## Target mean nearest-neighbour distance of Fe4Co (Fmmm): determination of the strain along [100] under uniaxial stress

At which strain along [100] under uniaxial stress does the mean nearest-neighbour distance of Fe4Co (Fmmm) reach 2.4556 Å, within 0.0006 Å? Calculations with PET-OMat-S in UPET answer this. The choice of setting is restricted to -1.5, 0, +1.5 and +3 %.

Starting at 0 % gives 2.4518 Å.

The current value is too low. It is known that stretching a crystal usually moves its atoms apart, so the search moves to +1.5 % and obtains 2.4558 Å.

The target 2.4556 Å is met within the tolerance, which ends the search after two runs.